# Finding the pressure at which NbN (WC type) reaches a chosen maximum zone-centre phonon frequency without LO shift

Problem: at which pressure does the maximum zone-centre phonon frequency without LO shift of NbN (WC type) reach 567.17 cm⁻¹, within 3.00 cm⁻¹? We answer this with PBEsol calculations in VASP 6.6.1. Calculations are available only at the following settings: 0, 4, 8 and 12 GPa.

At 0 GPa, the first result is 547.88 cm⁻¹. Our first choice was an extreme setting, and it produced a value that is too low. Only one side of the range is left to search. Running 4 GPa gives 562.07 cm⁻¹. That step went the right way but not far enough, so the next run is at 12 GPa, further on. It gives 588.60 cm⁻¹. Since the target falls between the values at 4 GPa and 12 GPa, the next run is at 8 GPa, between the two. The result is 575.62 cm⁻¹. No setting meets the target of 567.17 cm⁻¹. Its value falls between the results for 4 GPa and 8 GPa, which are neighbours, but both miss it. Of the two, 4 GPa comes closest at 562.07 cm⁻¹, and linear interpolation places the target at about 5.5 GPa.